Finding the biaxial strain in the (0001) plane that gives TiB2 (P6/mmm) the right c-axis product of resistivity and mean free path

To settle which biaxial strain in the (0001) plane yields a c-axis product of resistivity and mean free path of 23.80 ×10⁻¹⁶ Ω m² for TiB2 (P6/mmm), within 0.20 ×10⁻¹⁶ Ω m², a series of RPBE calculations was run in VASP 6.6.1. Because runs can only be performed at -4.5, -3, -1.5 and 0 %, the question comes down to choosing among these settings.

To begin with, a run at 0 % gives 27.71 ×10⁻¹⁶ Ω m². The search began at the edge of the range, where the result turned out too high. That narrowed the options to settings on one side only, and the following run, with -3 %, gives 23.94 ×10⁻¹⁶ Ω m². The result sits close enough to the target to count as a hit, and the search finishes after two runs.